Which of the crystals that contain germanium reaches the wanted band gap?

Which of 11 crystals that contain germanium has a band gap of 2.490 eV, within 0.050 eV? We calculate the band gap one candidate at a time with rVV10 in Quantum ESPRESSO.

The table shows the formation energy of every candidate, taken from earlier calculations.

| candidate | structure | formation energy (eV/atom) |
|---|---|---|
| GeBi2Sb2S7 | P3m1 | −0.4187 |
| ScInGe2Te5 | P3m1 | −0.4127 |
| GeSnSe2 | Pmc2_1 | −0.3689 |
| Li2CdGe | Heusler | −0.2540 |
| GeSnS3 | P2_1/c | −0.5159 |
| Ga2GeBi2Te7 | P-3m1 | −0.1518 |
| GeBi3SbTe7 | P3m1 | −0.1864 |
| Ge4Te3Se | R-3m | −0.1236 |
| In3GeSbS7 | P3m1 | −0.5415 |
| Ge4NClF4 | Cm | −1.4008 |
| GeTe | Pnma | −0.0984 |

For crystals that contain germanium, earlier results show that the band gap mostly falls as the formation energy rises, with a higher formation energy giving a smaller band gap. This steers the search.

Our first calculation, for In3GeSbS7, yields a band gap of 0.499 eV. The last value lies below the target, so the next candidate needs a lower formation energy. We choose Ge4NClF4 (−1.4008 eV/atom), which gives 2.495 eV. This crystal is the one the search looks for, so it ends here.